### Finding the biaxial strain in the (0001) plane that gives GaInO3 (R3c) a target density

At what biaxial strain in the (0001) plane does the density of GaInO3 (R3c) reach 6.587 g/cm³, within 0.020 g/cm³? We answer this with PBE calculations in VASP. Only -1.5, 0, +1.5 and +3 % can be used as settings for the runs.

We started at 0 %, which gives 6.705 g/cm³. Stretching a crystal usually lowers its density, as is well established. With the value too high, the search moves to +3 % and obtains 6.467 g/cm³. A straight line through the last two runs reaches the target at about +1.5 %. The nearest available setting is +1.5 %, which gives 6.585 g/cm³. That is within the tolerance of the target, so the search stops here.